Crystals of two elements and their minimum direct gaps: finding a match

The goal is a minimum direct gap of 1.47 eV, with a tolerance of 0.20 eV, among 10 crystals of two elements. We work through them one by one with B3PW91 calculations in VASP 6.6.1. Before these calculations, the crystal structures had already been relaxed with r2SCAN.

Here's the mean atomic mass of each candidate, known before we start.

```json
[
  {"candidate": "BAs (R-3m)", "mean atomic mass (u)": 43},
  {"candidate": "CaCl2 (Pbcn)", "mean atomic mass (u)": 37},
  {"candidate": "TiO2 (Pbca)", "mean atomic mass (u)": 27},
  {"candidate": "CaCl2 (fluorite)", "mean atomic mass (u)": 37},
  {"candidate": "Ga2S3 (Imm2)", "mean atomic mass (u)": 47},
  {"candidate": "Ga2Te3 (Imm2)", "mean atomic mass (u)": 104},
  {"candidate": "CaF2 (Pnnm)", "mean atomic mass (u)": 26},
  {"candidate": "CaCl2 (rutile)", "mean atomic mass (u)": 37},
  {"candidate": "ZnS (P6_3mc)", "mean atomic mass (u)": 49},
  {"candidate": "Ga2Se3 (Imm2)", "mean atomic mass (u)": 75}
]
```

Among crystals of two elements, a higher mean atomic mass has mostly gone with a smaller minimum direct gap in earlier results, so we can use the mean atomic mass as a guide.

For the first run we take CaCl2 (fluorite) and get 6.69 eV. Too high. We go to a higher mean atomic mass and take Ga2Se3, whose mean atomic mass is 75 u. That gives 2.01 eV. Since that's too high, we look for a higher mean atomic mass. For Ga2Te3 the mean atomic mass is 104 u, and the result is 1.46 eV. Since the result is within the tolerance of the target value, this is the crystal we wanted.